The question here is which of 10 tantalum-doped crystals has a change in volume per atom of 0.9 %, within 0.1 %. The change in volume per atom is calculated for one candidate at a time with PET-OMat-S in UPET 0.3.1.

The following table gives the distance to the site's neighbours of the candidates, taken from calculations made earlier.

```
candidate    crystal structure                      defect  mean distance to neighbours (Å)
HfNbGa4                   Pmmm  Ta-doped, cell of 36 atoms                             2.96
TiSe2O6                 P2_1/c  Ta-doped, cell of 36 atoms                             1.99
ZnCdSn2Sb4                 I-4  Ta-doped, cell of 32 atoms                             2.71
HfWO5                     Pmma  Ta-doped, cell of 28 atoms                             1.98
ScNbSi2O8                I-4m2  Ta-doped, cell of 48 atoms                             2.13
Zr2AlRh4Pb                R-3m  Ta-doped, cell of 32 atoms                             2.66
WN                     WC type  Ta-doped, cell of 36 atoms                             2.22
HfTi2Pt4Sb4              I-42m  Ta-doped, cell of 44 atoms                             2.66
NbTl3Se4                 I-43m  Ta-doped, cell of 32 atoms                             2.42
ZnSnO3                     R3c  Ta-doped, cell of 40 atoms                             2.02
```

Earlier results for tantalum-doped crystals indicate that a larger distance to the site's neighbours mostly goes with a smaller change in volume per atom, and the workflow uses this to choose among the candidates.

Beginning with Ta-doped HfWO5, the workflow obtains a change in volume per atom of 1.1 %. With the last result too high, Ta-doped ScNbSi2O8 is chosen next for its larger distance to the site's neighbours of 2.13 Å. Its calculation gives -0.2 %. The linear estimate from the last two results is a distance to the site's neighbours of about 2.00 Å. Among those left, Ta-doped TiSe2O6 lies closest (1.99 Å) and gives 0.9 %. This crystal satisfies the target within the tolerance, which ends the search after three runs.